**Search for the shear strain between [001] and [110] that yields a specified minimum direct gap in AlAs (zinc blende)**

For AlAs (zinc blende), the shear strain between [001] and [110] is sought at which a minimum direct gap of 1.673 eV is obtained, with a tolerance of 0.009 eV. All runs were carried out with LDA in FLEUR. Structural relaxation was carried out with r2SCAN before the calculations reported here. Runs are possible at 0, +1.2, +2.4 and +3.6 % only, and no other settings were considered.

The first calculation, at 0 %, gives 1.781 eV.

With the first run placed at the extreme setting and its value too high, all remaining candidates lay on one side. Of these, +1.2 % was calculated next and yielded 1.729 eV.

The last two runs define a straight line that meets the target near +2.5 %. The closest setting that can be used is +2.4 %, which gives 1.669 eV.

Since the deviation from 1.673 eV is within the tolerance, this setting was accepted and the search was terminated after three runs.